**TaSbO5 (I4mm): choice of pressure for a target mean nearest-neighbour distance**

The target is a mean nearest-neighbour distance of 1.860 Å for TaSbO5 (I4mm), with a tolerance of 0.002 Å. The setting varied is pressure. Each run is a PBE calculation in CP2K 2026.2. Only 0, 3, 6 and 12 GPa can be used as settings.

Starting at 3 GPa gives a value of 1.893 Å.

So far the result is too high. Since pressure usually brings the atoms closer together, the search moves to 12 GPa. The value there is 1.861 Å.

That is within the allowed distance from 1.860 Å. The search is complete.